Among 10 crystals that contain tantalum, the one with a longitudinal speed of sound of 4.7 km/s, within 0.1 km/s, was sought. The longitudinal speed of sound was calculated for one candidate at a time at the SevenNet-0 level with SevenNet 0.13.0.

Earlier calculations provide the volume per atom for every candidate. These values are given below.

| candidate | volume per atom (Å³) |
|---|---|
| Ta2VN3 (P-6m2) | 10.47 |
| Ta2Co (I4/mcm) | 15.61 |
| HfTaVC2 (R3m) | 12.80 |
| Ti4TaN5 (Immm) | 9.89 |
| Y2TaNbO8 (C2) | 12.71 |
| TaWMo2 (Heusler) | 16.47 |
| Li2TaSbO6 (R-3) | 10.83 |
| TaNb5As2P4 (Imm2) | 16.81 |
| Sr2TiTaO6 (Fm-3m) | 12.92 |
| Ba2ScTaO6 (Amm2) | 14.52 |

Candidates were selected with the help of earlier results for crystals that contain tantalum, which show that a larger volume per atom mostly coincides with a lower longitudinal speed of sound. The search was started with HfTaVC2, giving 5.4 km/s. The result lay above the target. Accordingly, a candidate with a larger volume per atom was selected, namely Ba2ScTaO6 (14.52 Å³), which gave 5.5 km/s. With Ba2ScTaO6, the result departed from the target despite the rule of thumb, so the volume per atom is evidently not decisive on its own. The search was then continued. As the value was too high, TaWMo2 was taken next because of its larger volume per atom of 16.47 Å³. A value of 4.7 km/s was obtained. Agreement within the tolerance was thereby obtained, and the search among the crystals was ended after three runs.